### Finding the pressure that gives InTe (rock salt) the wanted phonon-limited resistivity at 300 K

We seek the pressure at which InTe (rock salt) attains a phonon-limited resistivity at 300 K of 14.67 μΩ cm to within 0.40 μΩ cm, determining it through PBEsol calculations in the unnamed code. It should be kept in mind that the available settings are limited to 0, 2, 4, 6 and 8 GPa.

The first run, at 4 GPa, gives 12.21 μΩ cm.

This value is too low, and since a single run cannot show which direction to take, a second run is made at 8 GPa, giving 9.46 μΩ cm.

A straight line through the last two runs reaches the target at about 0.4 GPa, and the nearest available setting, 0 GPa, gives 18.03 μΩ cm.

Because the target falls between what was found at 0 GPa and at 4 GPa, the search continues at 2 GPa, between the two, and obtains 14.48 μΩ cm.

This lies within the tolerance, and the search ended there.

An interpolation between the runs places the exact value of 14.67 μΩ cm at about 1.89 GPa.